This entry records a search among 14 crystals of space group I4/mmm for a transverse speed of sound of 3.11 km/s, within 0.09 km/s. I run PET-OMat-S in UPET for one candidate at a time.

From earlier calculations I already have the volume per atom for every candidate, listed below.

```
candidate,volume per atom (Å³)
Ti4CN3,9.763
Mn2Al,11.498
ZrPd7As2,16.911
NiMo2,14.262
Hf2RuN3,11.245
Co2NiCu11Pt2,12.186
ThAl8Fe4,15.001
Al2Ni5Pd,11.909
FeCo2Ni2,11.006
Co6W,11.612
Ca4Bi2O,27.027
FeN,8.209
Co5Ni4,10.780
Co4Pt5,13.729
```

In earlier results for crystals of space group I4/mmm, the volume per atom and the transverse speed of sound mostly move in opposite directions, with a larger volume per atom usually meaning a lower transverse speed of sound. This guides my choice.

The first run, on Ca4Bi2O, gives 2.34 km/s. Too low, so I move to a smaller volume per atom and pick ZrPd7As2 (16.911 Å³). The result is 1.98 km/s. With ZrPd7As2 the value went the wrong way, contrary to the rule of thumb. The volume per atom alone does not decide it, and I go on. To bring the value up I go to a smaller volume per atom: Co2NiCu11Pt2 at 12.186 Å³ gives 2.30 km/s. The result is too low. Next is FeN, whose volume per atom is smaller at 8.209 Å³, and it gives 4.07 km/s. Drawing a straight line through the two most recent results, the target corresponds to a volume per atom of roughly 10.366 Å³. Of the candidates left, Co5Ni4 (10.780 Å³) is nearest, and its result is 3.27 km/s. The last two results define a straight line that reaches the target at a volume per atom of about 11.294 Å³. Of the candidates not yet calculated, Hf2RuN3 (11.245 Å³) is closest, and its result is 3.07 km/s. That matches the target of 3.11 km/s, so the search ends here after six runs.